The strain along [001] under uniaxial stress at which YZn (CsCl type) reaches a chosen uniaxial stress

Problem: find the strain along [001] under uniaxial stress for which the uniaxial stress of YZn (CsCl type) is 0.710 GPa, within 0.100 GPa. Method: calculations with PBEsol, carried out in the unnamed plane-wave code. The available settings are -3, -1.5, +1.5 and +3 %, and no other values can be run.

We start at +3 %. The result is 1.424 GPa. The value so far is too high. Since more stretching needs more tensile stress, the next setting to try is +1.5 %, which gives 0.743 GPa. Since this value lies within the tolerance, no further run is needed.